Among 12 crystals of space group P2/m, I searched for a formation energy of -3.3123 eV/atom within 0.1000 eV/atom, running PBEsol in the unnamed plane-wave code for one candidate at a time.

For guidance, the known mean atomic mass of every candidate is listed below.

| candidate | mean atomic mass (u) |
|---|---|
| Zr2HfTiO8 | 44.7 |
| ZrHf3O8 | 62.9 |
| NaScZn4As4 | 62.9 |
| WMo3 | 117.9 |
| HgSnPb2S4 | 107.7 |
| ZnSnPb2Te4 | 138.6 |
| Co3Ni4Pd | 64.7 |
| Zr3TiO8 | 37.5 |
| ZrHf3S8 | 73.6 |
| ZrNb2Re | 115.8 |
| Li2YSbTe4 | 91.9 |
| ZrHf3Se8 | 104.9 |

For crystals of space group P2/m, previous results show a trend: higher mean atomic mass, mostly higher formation energy. The choice of candidates follows it.

HgSnPb2S4 first: -0.3989 eV/atom.

Too high. Moving to a lower mean atomic mass, I ran Zr3TiO8 (mean atomic mass 37.5 u) and got -3.3381 eV/atom.

That is close enough to -3.3123 eV/atom to be within the tolerance, so this crystal is the one sought.